# Setting the mean nearest-neighbour distance of BiTeCl (P6_3mc) through the biaxial strain in the (0001) plane

The goal is a mean nearest-neighbour distance of 2.9989 Å for BiTeCl (P6_3mc), within 0.0010 Å. We look for the biaxial strain in the (0001) plane that gives it. The runs use PBE+D3(BJ) in VASP. There are runs at -1, 0, +1 and +2 %. Those are the only settings we can use.

First try: +2 %. That gives 3.0019 Å. The value came out too high. What we know is that stretching a crystal usually moves its atoms apart. So 0 % is the sensible next step. It gives 2.9903 Å. We have bracketed it. The target falls between 0 % and +2 %. The next run is at +1 %, giving 2.9962 Å. The target 2.9989 Å is between two neighbouring settings, +1 % and +2 %. Each result is outside the tolerance. The closer of the two is +1 %, which gives 2.9962 Å. If we connect the two results with a straight line, it reaches the target at about +1.5 %.